Which of the 14 crystals that contain strontium reaches a formation energy of -3.381 eV/atom, within 0.100 eV/atom? We answer this by calculating candidates one at a time with LDA in GPAW 26.7.0. We start from the volume per atom of each candidate, which earlier calculations provide:

<table>
<tr><th>candidate</th><th>structure</th><th>volume per atom (Å³)</th></tr>
<tr><td>SrNbSO2</td><td>P4/mmm</td><td>15.472</td></tr>
<tr><td>SrCaCd4P4</td><td>C2/m</td><td>21.657</td></tr>
<tr><td>SrBi3</td><td>Cu3Au type</td><td>30.038</td></tr>
<tr><td>Sr2FeH6</td><td>Fm-3m</td><td>10.658</td></tr>
<tr><td>Sr2ZnMoO6</td><td>Fm-3m</td><td>11.853</td></tr>
<tr><td>SrAl2Ag2</td><td>I4/mmm</td><td>20.984</td></tr>
<tr><td>SrGe2</td><td>CdI2 type</td><td>23.956</td></tr>
<tr><td>BaSr2Co3O6</td><td>C2</td><td>14.316</td></tr>
<tr><td>SrAg2Ge2</td><td>I4/mmm</td><td>20.137</td></tr>
<tr><td>BaSrPb2O6</td><td>P4/mmm</td><td>14.839</td></tr>
<tr><td>Ba2Sr2CaO5</td><td>Cm</td><td>17.350</td></tr>
<tr><td>Sr2NbAlO6</td><td>P4/mmm</td><td>11.574</td></tr>
<tr><td>SrMg2As2</td><td>P-3m1</td><td>23.805</td></tr>
<tr><td>SrHfMn2Ga10</td><td>Pmmm</td><td>16.498</td></tr>
</table>

Within crystals that contain strontium, earlier results link a larger volume per atom to a higher formation energy in most cases. This relation shapes the choice of candidates.

We started with Ba2Sr2CaO5, which gives -2.938 eV/atom. Too high. We therefore moved to a smaller volume per atom and took SrNbSO2, with 15.472 Å³. It yields -2.589 eV/atom. This is a step away from the target. SrNbSO2 does not follow the rule of thumb, so the volume per atom cannot be the whole story. Since the value is too high, we picked Sr2NbAlO6, which has a smaller volume per atom of 11.574 Å³. The result is -3.368 eV/atom. The result lies close enough to -3.381 eV/atom, which makes this crystal the one we wanted. The search ended after three runs.